Which of 12 crystals that contain zinc has an elastic constant C33 of 87 GPa, within 6 GPa? To answer this, the elastic constant C33 is calculated with MACE-MPA-0 in MACE 0.3.16 for one candidate after another.

The following table gives the mean nearest-neighbour distance of the candidates, based on earlier calculations.

| candidate | mean nearest-neighbour distance (Å) |
|---|---|
| Zn2HgS3 (P3m1) | 2.403 |
| Li4ZnIn2Co (R3m) | 2.698 |
| ZnGeSe3 (R-3) | 2.454 |
| Sc2ZnGeO6 (P-6m2) | 1.947 |
| Cs2Zn3N2O (P6/mmm) | 2.445 |
| ZnCd2S3 (P3m1) | 2.462 |
| LaZnPO (R-3m) | 2.431 |
| Zn3GeO4 (P3m1) | 2.011 |
| Mg2Zn2TeSe3 (R3m) | 2.567 |
| MgZnGe2Sb4 (I-4) | 2.696 |
| MgZnSe2 (P6_3mc) | 2.520 |
| Zn2PdPtO4 (R-3m) | 1.982 |

Since earlier results for crystals that contain zinc mostly pair a larger mean nearest-neighbour distance with a lower elastic constant C33, the mean nearest-neighbour distance of each candidate serves as a guide to its elastic constant C33.

The search begins with Zn2HgS3. Its elastic constant C33 is 119 GPa. Since the value is too high, the next choice is ZnCd2S3, with a larger mean nearest-neighbour distance of 2.462 Å. The result is 101 GPa. A linear estimate from the last two results places the target near a mean nearest-neighbour distance of 2.508 Å. The closest remaining candidate is MgZnSe2 (2.520 Å), which gives 88 GPa. This is the crystal the search was looking for.